**Finding the biaxial strain in the (001) plane that gives Si2GeO6 (C2) a chosen band gap**

We want to know at which biaxial strain in the (001) plane the band gap of Si2GeO6 (C2) reaches 4.587 eV, within 0.009 eV. We answer this with PBE calculations in CP2K. Runs are available at -1.5, 0, +1.5 and +3 % and at no other settings.

A first calculation at 0 % returns 4.526 eV. This is too low. With a single run we cannot tell which direction to move, so a second run is made at +1.5 %. It gives 4.463 eV. From the last two results, a linear estimate places the target at roughly -1.5 %. The run at -1.5 %, the nearest available setting, yields 4.581 eV. That is within the tolerance, and the search stops here, after three runs in total.